Selecting the pressure for a given lattice parameter a in Si2GeO6 (C222)

The aim is to determine the pressure at which the lattice parameter a of Si2GeO6 (C222) reaches 5.171 Å to within 0.005 Å. The question is addressed through calculations with PBEsol in GPAW. Runs were possible at 0, 3, 6 and 9 GPa only, and the discussion below is confined to these settings.

The search begins at 3 GPa, where the result is 5.134 Å.

At 0 GPa, the calculation gives 5.172 Å. This setting was selected because the preceding value was too low and because pressure usually shortens the lattice parameters. This is sufficiently close to the target value of 5.171 Å, and the search ends here.